The search concerns 13 crystals that contain carbon, of which one with a band gap of 2.248 eV (within 0.200 eV) is wanted. Each band gap is calculated separately with r2SCAN+D4 in the unnamed code.

The formation energy of each candidate is known from earlier calculations and is listed below.

```
candidate	structure	formation energy (eV/atom)
LiH3CS3	Pna2_1	-0.30
LiH3CO3	Pna2_1	-1.31
HgH4C3NF2	P-1	-0.52
LiH3Se3C	Pna2_1	-0.07
HgH4C3Br2N	P-1	-0.28
SiC	wurtzite	-0.37
H3C4S	P2_1/c	0.01
Te2H3C4NO	P-1	0.00
H3Se2C4NO	P-1	-0.10
H8SeC13	P2/c	0.01
CsCN	Amm2	-0.42
H8C13S	P2/c	-0.02
TeH3C4	P2_1/c	0.18
```

Among crystals that contain carbon, a smaller band gap is mostly seen where the formation energy is higher, according to earlier results. This guides the selection.

The search starts with H8SeC13, giving 2.502 eV.

This is too high, so a crystal with a higher formation energy is taken next: TeH3C4, with 0.18 eV/atom. It gives 2.137 eV.

This crystal matches the target of 2.248 eV, and the search is stopped.